## Matching a wanted Debye temperature among crystals of space group Imma

Among 9 crystals of space group Imma, I looked for a Debye temperature of 234 K to within 10 K, calculating one candidate at a time with PET-OMat-S in UPET. I started from earlier calculations, which provide the volume per atom of every candidate, as listed below.

```
candidate  volume per atom (Å³)
TiSnS4                    22.35
NbCrN2                    10.00
SrTiMnSe4                 26.41
CaAlIn                    24.47
CaTi2S4                   21.49
PdReS4                    19.94
NbVC2                     10.31
ZrVZn                     16.88
FeRu2Sn3                  19.58
```

In earlier results for crystals of space group Imma, a larger volume per atom is mostly paired with a lower Debye temperature. I used that pattern to decide which candidate to try.

The first candidate is FeRu2Sn3, and its Debye temperature comes out as 332 K. The result is above the target, so I picked CaTi2S4, whose volume per atom is larger at 21.49 Å³. It gives 388 K. The result for CaTi2S4 moved away from the target, against the rule of thumb, so the volume per atom is not all that counts. I carried on with the search. Since the value is too high, I chose CaAlIn, with a volume per atom of 24.47 Å³, which is larger. The result is 292 K. Drawing a straight line through the last two results, I expect the target near a volume per atom of 26.27 Å³. The closest candidate left is SrTiMnSe4, at 26.41 Å³, which gives 226 K. So this is the crystal the search was meant to find.